## Finding the pressure that gives NbW2CN2 (P3m1) the wanted density

Here the target is a density of 11.365 g/cm³ for NbW2CN2 (P3m1), within 0.020 g/cm³, and the quantity we vary is the pressure. Calculations are done with PBEsol in VASP. Keep in mind that calculations are available only at 0, 2, 4 and 8 GPa, so the answer has to be one of these settings.

A first run at 4 GPa gives 11.405 g/cm³. So far the result is too high. Recall that pressure raises the density. Following that, we try 2 GPa next and obtain 11.318 g/cm³. No setting meets the tolerance. The target of 11.365 g/cm³ lies between the results for 2 GPa and 4 GPa, which are neighbouring settings, but neither result is close enough. The closer of the two is 4 GPa, with 11.405 g/cm³. A straight line between the two results reaches 11.365 g/cm³ at about 3.1 GPa.